**Finding the biaxial strain in the (0001) plane that gives BN (P6_3/mmc) a target band gap**

You vary the biaxial strain in the (0001) plane for BN (P6_3/mmc) until its band gap comes to 3.535 eV within 0.020 eV. The calculations run in tblite with GFN1-xTB. Only the settings -2, -1, 0, +1 and +2 % are available for runs.

The search begins at +2 %, which gives 3.165 eV. Since the first run sits at an end of the available range and falls short of the target, the search continues on the one side that is left. The next run uses 0 % and gives 3.349 eV. From a linear estimate, the target lies at about -2.0 %. You run the nearest setting, -2 %, which gives 3.532 eV. This lies within the tolerance, so the search stops.

Here are all the runs so far, listed in the order in which they were done.

```
strain (%)  band gap (eV)
2                   3.165
0                   3.349
-2                  3.532
```